Matching a target work function within films that contain magnesium

Among 10 films that contain magnesium, we look for one with a work function of 3.63 eV within 0.05 eV, calculating candidates one at a time with r2SCAN in the unnamed code.

From earlier calculations, the candidates have the following mean nearest-neighbour distances.

| candidate | crystal structure | film | mean nearest-neighbour distance (Å) |
|---|---|---|---|
| MgZn4O5(100) | C2/m | 8.7 Å | 1.9759 |
| Li5Mg2(110) | – | 11 Å, Mg at the surface | 3.0526 |
| Mg3Cd2Cu20P10(001) | – | 9 Å, Cd at the surface | 2.2990 |
| MgPd2Pt5(100) | I4/mmm | 9.7 Å | 2.7178 |
| Mg2Si(311) | antifluorite | 5.7 Å | 2.5256 |
| MgCu4P2(001) | – | 9 Å, Mg at the surface | 2.3084 |
| Mg3Sn(0001) | P6_3/mmc | 7.7 Å | 3.1328 |
| MgPb(10-10) | R-3m | 9.3 Å | 2.9935 |
| MgTi(110) | CsCl type | 14.1 Å | 2.8392 |
| Li2Mg(100) | Cmcm | 9.8 Å | 2.8625 |

Since earlier results for films that contain magnesium show that a larger mean nearest-neighbour distance mostly goes with a smaller work function, the choice follows this trend.

We start with MgPd2Pt5(100), whose work function comes out as 5.15 eV. Since the result is too high, we turn to a larger mean nearest-neighbour distance and take Li5Mg2(110) (3.0526 Å). It gives 3.60 eV. This is the crystal sought, and the search ends.